For Ge3N4 (Fd-3m), we vary the share of Ge replaced by Si until the maximum zone-centre vibration frequency matches 892.6 cm⁻¹ within 6.0 cm⁻¹. All runs use PET-MAD-S 1.6 in UPET. The available settings are limited to 0, 33.3, 50, 83.3 and 100 %.

The search begins at 50 %, which gives 913.1 cm⁻¹. The value exceeds the target. To find the direction, we run a second calculation at 100 %, which gives 963.7 cm⁻¹. The last two runs define a straight line that meets the target at about 30 %. We therefore calculate at 33.3 %, the nearest option, which gives 891.2 cm⁻¹. The result meets the target of 892.6 cm⁻¹ within the tolerance, so the search stops after three runs.